We want the biaxial strain in the (100) plane at which HfTaSe4 (P2/m) has a density of 8.35 g/cm³. A tolerance of 0.03 g/cm³ is allowed. The runs use PBE+D3(BJ) in VASP. The available settings are -2.4, -1.2, 0, +1.2 and +2.4 %. No other values can be run.

Starting at +2.4 % gives 8.04 g/cm³.
So far the value is too low. Physics helps here: stretching a crystal usually lowers its density. The next run therefore uses +1.2 % and gives 8.19 g/cm³.
The linear estimate from the last two runs is about −0.1 %. We take 0 %, the closest available setting. The result is 8.35 g/cm³.
This is within the tolerance. The search ends after three runs.